At which biaxial strain in the (001) plane does the density of TiCu4S4 (I-42m) reach 5.056 g/cm³, within 0.010 g/cm³? This was determined by LDA calculations in SIESTA 5.4.2. The available settings are limited to -4.5, -3, -1.5 and 0 %.

Starting at 0 %, the calculation returns 4.849 g/cm³.

So far the value is too low. It is known that stretching a crystal usually lowers its density. The search therefore continues with -1.5 %, and the result is 4.911 g/cm³.

According to a straight line through the last two values, the target should be met at roughly -5.0 %. The run at -4.5 %, the nearest setting available, gives 5.051 g/cm³.

As this lies within the tolerance around the target value, 5.056 g/cm³, the search stops here after three runs.